**Selecting one of the crystals that contain niobium by its shear modulus**

Which of 11 crystals that contain niobium has a shear modulus of 140.55 GPa, within 4.00 GPa? The shear modulus is calculated for one candidate at a time, with PET-OMAD-S in UPET.

The formation energy of every candidate is known from earlier calculations. It is listed in the following table.

| candidate | structure | formation energy (eV/atom) |
|---|---|---|
| NbAlIr2 | P4/mmm | -0.76 |
| Ti5NbN6 | C2/m | -1.84 |
| ZrNbC2 | P4/mmm | -0.81 |
| Nb6CN5 | C2/m | -1.13 |
| Nb3WMo3 | R3m | 0.33 |
| HfNb3CN3 | Pm-3m | -1.25 |
| TaNb2WP4 | R3m | -0.45 |
| NbVMo2 | F-43m | -0.08 |
| NbAl2C3 | Immm | 0.12 |
| NbMoSi4 | C2/m | -0.58 |
| Ta2NbB6 | R-3m | -0.75 |

The search was guided by earlier results for crystals that contain niobium. In these, the shear modulus is mostly lower where the formation energy is higher.

The first calculation, for NbAl2C3, gives 115.87 GPa.

The value is too low. The search moves to a lower formation energy. NbVMo2, with -0.08 eV/atom, gives 58.53 GPa.

The value for NbVMo2 moved away from the target, against expectation. The formation energy is therefore not the whole story. The search goes on. To bring the value up, I chose Nb6CN5, whose formation energy is lower at -1.13 eV/atom. Its result was 138.51 GPa.

The crystal meets the condition. The search took three runs.